Search among 8 crystals of space group C222_1 for a Debye temperature of 376 K, within 20 K. Method: PBEsol in the unnamed code, one candidate per run. The table below lists the mean nearest-neighbour distance of every candidate, taken from earlier calculations.

| candidate | mean nearest-neighbour distance (Å) |
|---|---|
| NaLiAl2O4 | 1.849 |
| NaLiAl2S4 | 2.321 |
| SnSiO4 | 1.685 |
| SiCO4 | 1.423 |
| AlGa2AsP2 | 2.376 |
| NaLiGa2Se4 | 2.462 |
| AlPO4 | 1.569 |
| NaLiAl2Se4 | 2.452 |

Guide for the choice: in earlier results on crystals of space group C222_1, those with a larger mean nearest-neighbour distance mostly had a lower Debye temperature. First candidate: NaLiGa2Se4. Its Debye temperature is 167 K. The value is too low. NaLiAl2O4, with a smaller mean nearest-neighbour distance of 1.849 Å, comes next and gives 590 K. A candidate with a larger mean nearest-neighbour distance should bring the value down. The next one is AlGa2AsP2, whose mean nearest-neighbour distance is 2.376 Å, and it gives 413 K. Above target. NaLiAl2Se4, whose mean nearest-neighbour distance is larger at 2.452 Å, gives 187 K. Outcome: no match. Expected mean nearest-neighbour distance: 2.376 Å to 2.452 Å, based on results to date and the rule guiding the search. Untried candidates in this interval: none. Closest: AlGa2AsP2, at 413 K. Total: four runs.